We search 10 crystals of space group R-3m for a maximum zone-centre phonon frequency without LO shift of 331 cm⁻¹, within 20 cm⁻¹. Candidates are calculated one by one with LDA in VASP 6.6.1.

Earlier calculations give the mean nearest-neighbour distance of each candidate:

| candidate | mean nearest-neighbour distance (Å) |
|---|---|
| LiBiF4 | 2.1497 |
| SnPbTe2 | 3.1422 |
| ScInN2 | 2.2455 |
| SnPbSe2 | 2.9717 |
| MgZnO2 | 2.0875 |
| NaTlF4 | 2.2038 |
| Ba2NCl | 2.8578 |
| NaICl2 | 2.6801 |
| LiICl2 | 2.3148 |
| NaYSe2 | 2.8546 |

For crystals of space group R-3m, earlier results show that a larger mean nearest-neighbour distance mostly goes with a lower maximum zone-centre phonon frequency without LO shift. This guides the choice. Starting with ScInN2, we obtain 596 cm⁻¹. Since the value is too high, the next candidate has a larger mean nearest-neighbour distance. That is Ba2NCl, with 2.8578 Å. Its result is 372 cm⁻¹. A straight line through the last two results puts the target at a mean nearest-neighbour distance of about 2.9699 Å. The closest remaining candidate is SnPbSe2, at 2.9717 Å. It gives 145 cm⁻¹. The search stopped after three runs without a match. The guiding rule and the results place the wanted mean nearest-neighbour distance between 2.8578 Å and 2.9717 Å. No untried crystal lies in this interval. The closest value, 372 cm⁻¹, belonged to Ba2NCl.